Calculations with PET-OMAD-S in UPET are used to find the share of Ga replaced by Al at which the lattice parameter b of Ga2O3 (C2/m) comes to 2.996 Å, within 0.004 Å. The choice of setting is confined to 0, 25, 50, 75 and 100 %, as runs cannot be performed anywhere else.

A first run was made at 75 %, giving 2.955 Å.

This value is too low, and from a single run the direction of the correction cannot be told, so a second run was made at 25 %. It gave 3.004 Å.

The target lies between the results at 25 % and 75 %, so 50 % was tried next. It gave 2.993 Å.

This agrees with the target of 2.996 Å within the tolerance. The search is therefore completed, after three runs.